The question for CdS (wurtzite) is at which thickness of a film with (10-10) faces its electron affinity reaches 4.35 eV, within 0.04 eV. We answer it with PBE calculations in VASP 6.6.1. Before these calculations, the structures were relaxed with a different method, PBEsol. Keep in mind that the calculations can only be done at 3.6, 7.2, 10.7 and 14.3 Å.

We start at 7.2 Å and get 4.22 eV.

Since the result is too low and a single run gives no direction, we add a run at 10.7 Å, which gives 4.37 eV. The search ends here, since this is within the tolerance. Total: two runs.